Among 8 crystals of space group Cm, one with a band gap of 0.789 eV to within 0.030 eV is sought. Candidates are calculated one after another, using PBE+SOC in VASP 6.6.1. Geometries were taken from a prior relaxation with PBEsol. The following table lists the mean atomic mass, already known, for each candidate.

```
candidate,mean atomic mass (u)
SiGe,50
SiGe3,61
SiGeSnC3,43
Ge3Pb,106
Ge3Sn,84
Sn2Pb2SeS3,103
Cd2Sn2SeS3,80
Ge2Sn2SeS3,70
```

Earlier results for crystals of space group Cm show that those with a higher mean atomic mass mostly have a smaller band gap. This guides the choice of candidates. Starting with Ge3Pb, the calculated band gap is 0.000 eV. The result is too low. The next candidate therefore has a lower mean atomic mass: SiGe, at 50 u, which gives 0.418 eV. As the result lies below the target, SiGeSnC3 is chosen next for its lower mean atomic mass of 43 u. It yields 0.990 eV. With a target of 0.789 eV, the search yields no match after three runs. The results and the guiding rule indicate a mean atomic mass between 43 u and 50 u for the wanted crystal, but the untried candidates all lie outside this interval. The result nearest to it was that of SiGeSnC3, 0.990 eV.